Picking out one of the films with (001) faces by its ionisation energy

We're looking among 8 films with (001) faces for one with an ionisation energy of 4.381 eV, to within 0.060 eV. We work through them one by one, using PBE in VASP 6.6.1. For each candidate, the band gap is already known from earlier calculations, as shown in the table.

```json
[
  {"candidate": "Si2SeO3(001)", "crystal structure": "–", "film": "7 Å, Se at the surface", "band gap (eV)": 2.40},
  {"candidate": "SrZrO3(001)", "crystal structure": "Pnma", "film": "11.7 Å", "band gap (eV)": 3.77},
  {"candidate": "TiCu4S4(001)", "crystal structure": "I-42m", "film": "16.0 Å", "band gap (eV)": 0.97},
  {"candidate": "NaTaO3(001)", "crystal structure": "Pnma", "film": "8.3 Å", "band gap (eV)": 2.30},
  {"candidate": "Si(001)", "crystal structure": "C2/m", "film": "11.1 Å, H-capped", "band gap (eV)": 1.08},
  {"candidate": "TiWO4(001)", "crystal structure": "P2/c", "film": "9.8 Å", "band gap (eV)": 0.45},
  {"candidate": "HfSnO4(001)", "crystal structure": "P2_1/c", "film": "8.1 Å", "band gap (eV)": 2.20},
  {"candidate": "SiGe2(001)", "crystal structure": "Cmcm", "film": "13.1 Å, H-capped", "band gap (eV)": 0.35}
]
```

For films with (001) faces, a larger band gap has mostly gone with a higher ionisation energy in earlier results, so that's a useful guide here. We begin with Si(001) and get an ionisation energy of 4.995 eV. Since the result is above the target, we pick SiGe2(001) with its smaller band gap of 0.35 eV. That gives 4.345 eV. So this is the crystal we were looking for.